Hf3TiS8 (single layer) and the biaxial strain in its plane needed for a target mean nearest-neighbour distance

To find where the mean nearest-neighbour distance of Hf3TiS8 (single layer) comes to 2.5078 Å, within 0.0020 Å, we vary the biaxial strain in its plane and calculate each setting with MACE-MPA-0+D3(BJ) in MACE 0.3.16. Only the settings -2, -1, 0, +1 and +2 % are available for calculation.

We start at 0 % and obtain 2.4914 Å. The current value is too low. It is known that stretching a crystal usually moves its atoms apart, so the search shifts to +1 % and finds 2.4995 Å.

A linear estimate from the last two results points to about +2.0 %. We run the closest setting, +2 %, and get 2.5076 Å. This one is within the tolerance, and the search finishes.